## Using the thickness of a film with (10-10) faces to bring the electron affinity of GaAs (wurtzite) to a wanted value

Problem: at which thickness of a film with (10-10) faces does the electron affinity of GaAs (wurtzite) reach 4.219 eV, within 0.020 eV? We answer this with LDA calculations in GPAW 26.7.0. Calculations are available only at the following settings: 3.4, 6.9, 10.3 and 13.7 Å.

The first run, at 3.4 Å, gives 3.749 eV. Our first choice was an extreme setting, and it produced a value that is too low. Only one side of the range is left to search. Running 10.3 Å gives 4.119 eV. Still short of the target, so we continue to 13.7 Å, which gives 4.227 eV. That value lies close enough to the target of 4.219 eV, and the search stops after three runs.